This search examines 9 crystals of space group Fm-3m that contain vanadium for a shear modulus of 57 GPa, with a tolerance of 2 GPa. Each candidate is calculated individually with PBEsol, using VASP.

The volume per atom of each candidate is known from earlier calculations and is listed below.

| candidate | volume per atom (Å³) |
|---|---|
| Cs2VPbBr6 | 33.9 |
| Cs2VPbCl6 | 29.1 |
| Cs2VPbI6 | 41.6 |
| VW3 | 15.0 |
| NbV3 | 14.1 |
| Ta3V | 16.6 |
| NbVAg2O6 | 11.3 |
| V3W | 13.6 |
| TaV3 | 14.2 |

For crystals of space group Fm-3m that contain vanadium, earlier results indicate that the shear modulus is mostly lower where the volume per atom is larger. This trend is used to choose the next candidate. For Cs2VPbCl6, the first candidate, the shear modulus comes out as 15 GPa. As the result falls short of the target, the next candidate should have a smaller volume per atom. Ta3V, at 16.6 Å³, is chosen and yields 57 GPa. For Ta3V the result is 57 GPa, sufficiently close to 57 GPa, and the search concludes after two runs.